The question is which of 11 crystals that contain copper has a density of 5.861 g/cm³, within 0.400 g/cm³. I calculated the density one candidate at a time with LDA in VASP 6.6.1.

I started from the mean atomic mass, which is known for all candidates:

| candidate | structure | mean atomic mass (u) |
|---|---|---|
| CuO | WC type | 39.8 |
| CuAu | P4/mmm | 130.3 |
| CuCl | wurtzite | 49.5 |
| CuAu | R-3m | 130.3 |
| SrCuSi | P6_3/mmc | 59.8 |
| YInCu4 | F-43m | 76.3 |
| CuI | Cmcm | 95.2 |
| GaCuSe2 | P-4m2 | 72.8 |
| InCu2 | P6_3/mmc | 80.6 |
| Ba2ScCuO4 | P4/mmm | 55.9 |
| Cu2HgSiSe4 | Pmn2_1 | 84.0 |

Among crystals that contain copper, a higher mean atomic mass has mostly gone with a higher density in earlier results. I relied on that when picking candidates.

1. First I calculated Cu2HgSiSe4 and got 6.496 g/cm³.
2. This is too high, so a crystal with a lower mean atomic mass is next: YInCu4, with 76.3 u. It gives 8.686 g/cm³.
3. That result for YInCu4 goes against the trend, so the mean atomic mass alone doesn't decide it. I continued from this point. Since the value is too high, the next choice is CuCl, whose mean atomic mass is lower at 49.5 u. The result is 4.644 g/cm³.
4. A straight line through the last two results puts the target at a mean atomic mass of about 57.6 u. Of the candidates left, Ba2ScCuO4 comes nearest with 55.9 u, and it gives 5.687 g/cm³.

This is the one, and the search ends here.